At which pressure does the density of Ru (hcp) reach 12.8 g/cm³ within 0.1 g/cm³? Determined by calculations with PBE in Quantum ESPRESSO. The available settings are limited to 0, 4, 8 and 16 GPa.

Run 1 at 0 GPa: 12.2 g/cm³. As pressure raises the density, a value that is too low points to 8 GPa. That run gives 12.5 g/cm³.

A straight line through the last two results points to about 16.0 GPa. The nearest setting, 16 GPa, gives 12.8 g/cm³. That matches 12.8 g/cm³ within tolerance, and the search stops here, after three runs.